Candidates from crystals of space group Pmn2_1 with a target density

Among 14 crystals of space group Pmn2_1, a density of 3.239 g/cm³ (tolerance 0.200 g/cm³) is sought. Each candidate is calculated in turn with LDA using CP2K. Known values of mean atomic mass for the candidates:

```json
[
  {"candidate": "ZrNiGe2", "mean atomic mass (u)": 74},
  {"candidate": "Ga2AsP", "mean atomic mass (u)": 61},
  {"candidate": "TiNiSi2", "mean atomic mass (u)": 41},
  {"candidate": "ZrVSi2", "mean atomic mass (u)": 50},
  {"candidate": "In2TeS", "mean atomic mass (u)": 97},
  {"candidate": "In2AsP", "mean atomic mass (u)": 84},
  {"candidate": "Sn2SeS", "mean atomic mass (u)": 87},
  {"candidate": "SiGe7", "mean atomic mass (u)": 67},
  {"candidate": "Al2AsP", "mean atomic mass (u)": 40},
  {"candidate": "Si3C", "mean atomic mass (u)": 24},
  {"candidate": "FeTeSe", "mean atomic mass (u)": 87},
  {"candidate": "GaInSeS", "mean atomic mass (u)": 74},
  {"candidate": "GaInSb2", "mean atomic mass (u)": 107},
  {"candidate": "TiAl2Cu", "mean atomic mass (u)": 41}
]
```

In earlier results for crystals of space group Pmn2_1, the density is mostly higher when the mean atomic mass is higher. This is used to choose the next candidate. The first candidate is ZrNiGe2, with a calculated density of 7.973 g/cm³. The value is above the target, so Si3C comes next. Its mean atomic mass, 24 u, is lower, and its result is 2.800 g/cm³. To bring the value up, Al2AsP is taken next, with a higher mean atomic mass of 40 u. It gives 3.142 g/cm³. This is the crystal that was looked for, after three runs.